**Searching crystals that contain strontium for a target formation energy**

Our goal is a formation energy of -2.5284 eV/atom, within 0.1000 eV/atom, among 10 crystals that contain strontium. We run PBE in the unnamed plane-wave code on one candidate at a time. The table below lists the volume per atom of each candidate, taken from earlier calculations.

```
candidate,structure,volume per atom (Å³)
Ba2SrZr3O9,Pmm2,14.93
SrBeO2,Cmcm,11.41
SrCdAg4O4,C2,19.00
Sr4PdPb,Pmn2_1,37.28
Sr2HfRuO6,C2/m,13.17
SrLiSbS3,P2_1/c,25.01
Sr2NbPbO6,P4mm,16.05
BaSrPd4As4,C2/m,21.06
BaSrHfTiO6,F-43m,13.55
BaSrPd4Sb4,C2/m,24.94
```

Earlier results for crystals that contain strontium show that those with a larger volume per atom mostly have a higher formation energy. We use this to guide the choice.

First we calculate SrCdAg4O4 and get -0.7724 eV/atom. The value is above the target, so we go to a smaller volume per atom. SrBeO2, with 11.41 Å³, gives -2.6500 eV/atom. A straight line through the last two results puts the target at a volume per atom of about 11.90 Å³. Among the remaining candidates, Sr2HfRuO6 comes nearest (13.17 Å³), and it gives -2.5528 eV/atom. With this result, the crystal we were after has been found.